At which strain along [100] under uniaxial stress does the volume per atom of Ga2Tl2Te3Se (Fmm2) reach 28.464 Å³, within 0.020 Å³? We answer this with calculations using PBEsol in GPAW. Runs are available at -1.5, -0.75, 0, +0.75 and +1.5 % and at no other settings.

Starting at 0 %, the calculation returns 28.406 Å³.
A value that is too low can be corrected with some basic physics: stretching a crystal usually gives it more volume. So we move to +0.75 %. This gives 28.500 Å³.
This search does not succeed. The neighbouring settings 0 % and +0.75 % give results on either side of the target of 28.464 Å³, but both are outside the tolerance. The closer result belongs to +0.75 %, at 28.500 Å³. Joining the two results with a straight line, we would expect the target at about +0.46 %.